At which strain along [100] under uniaxial stress does the mean nearest-neighbour distance of PdPtSi2 (Pmn2_1) reach 2.4287 Å, within 0.0005 Å? Calculations with r2SCAN in VASP answer this. No setting other than -4.5, -3, -1.5 and 0 % can be run.

The first run, at 0 %, gives 2.4243 Å. With the first run at an extreme setting and its value too low, the search can only continue to one side. -3 % gives 2.4330 Å. A linear estimate from the last two runs puts the target at about -1.5 %, so we run the closest setting, -1.5 %, and get 2.4286 Å. That matches 2.4287 Å within tolerance, so the search stops here, after three runs.